# Finding the strain along [001] under uniaxial stress that gives Au3Pd (Cu3Au type) the wanted uniaxial stress

Task: find the strain along [001] under uniaxial stress at which the uniaxial stress of Au3Pd (Cu3Au type) reaches 1.740 GPa, within 0.200 GPa. We answer this with EAM calculations in LAMMPS 22 Jul 2025. The available settings are -3, -1.5, +1.5 and +3 %. No other values can be used.

First we calculate at -3 %. This gives -1.478 GPa. The current value is too low. Because more stretching needs more tensile stress, the next setting is -1.5 %. This run gives -0.778 GPa.

We draw a straight line through the last two results. It meets the target at about +3.9 %. We run at +3 %, the closest setting we have, and get 1.660 GPa. The result is within the tolerance. The search is done.